We searched for the biaxial strain in the (001) plane that gave BP (zinc blende) a basal-plane lattice thermal conductivity at 300 K of 608.3 W/(m K), within 10.0 W/(m K). The calculations used PBEsol in VASP 6.6.1. Runs were possible only at -2.4, -1.2, +1.2 and +2.4 %.

A first run at +2.4 % came out at 396.1 W/(m K). The first run had used the setting at one end of the range. Its result was too low. Only settings on one side were left. The next was -1.2 %. It gave 559.5 W/(m K). Fitting a straight line to the last two points gave about -2.3 %. At -2.4 %, the nearest available setting, the value was 607.8 W/(m K). This was within the tolerance. The search stopped.